## Choosing the biaxial strain in the (0001) plane for a wanted mean nearest-neighbour distance of ZnSnO3 (R-3)

Aim: find the biaxial strain in the (0001) plane at which ZnSnO3 (R-3) has a mean nearest-neighbour distance of 2.063 Å, within 0.001 Å, using PET-OMat-S in UPET 0.3.1. Runs are possible only at 0, +0.5, +1 and +1.5 %.

The first run, at 0 %, gives 2.059 Å. The value so far is too low. Since stretching a crystal usually moves its atoms apart, the next run uses +0.5 %, which gives 2.063 Å. With this result inside the tolerance, the search is complete.